Task for SiGeO4 (P2_1): tune the strain along [100] under uniaxial stress until the volume per atom hits 15.898 Å³, within 0.020 Å³. All runs use PBE in VASP 6.6.1. We can run the calculations only at 0, +1, +2 and +3 %.

We begin with 0 %, which yields 15.470 Å³.
The current value is too low. Because stretching a crystal usually gives it more volume, the search continues with +2 % and gets 15.751 Å³.
Drawing a straight line through the last two points puts the target near +3.0 %. At +3 %, the nearest option, we obtain 15.895 Å³.
That is within the tolerance. The search takes three runs in total.